The goal is to find, among 12 crystals of space group P-4m2, a crystal with a minimum direct gap of 0.5 eV. A deviation of 0.1 eV is accepted. The minimum direct gap of each candidate is computed separately with RPBE in VASP.

The candidates and their mean nearest-neighbour distances, known from earlier calculations, are shown in the table below.

| candidate | mean nearest-neighbour distance (Å) |
|---|---|
| SiC3 | 1.706 |
| GaAlAs2 | 2.504 |
| ScTaO4 | 2.030 |
| ZrHfO4 | 2.073 |
| LaTaO4 | 2.170 |
| LuTaO4 | 2.082 |
| B2PN | 1.751 |
| YTaO4 | 2.109 |
| AlInAs2 | 2.564 |
| ScZnAlC2 | 2.242 |
| AlBN2 | 1.712 |
| Al2GaInSb4 | 2.748 |

Among crystals of space group P-4m2, a larger mean nearest-neighbour distance mostly goes with a smaller minimum direct gap. The search uses this rule to choose the next candidate. The search begins with GaAlAs2, which gives a minimum direct gap of 0.8 eV. Too high, so we move to a larger mean nearest-neighbour distance. The candidate is AlInAs2, at 2.564 Å. The calculation yields 0.4 eV. This crystal meets the requirement. The search ends after two runs.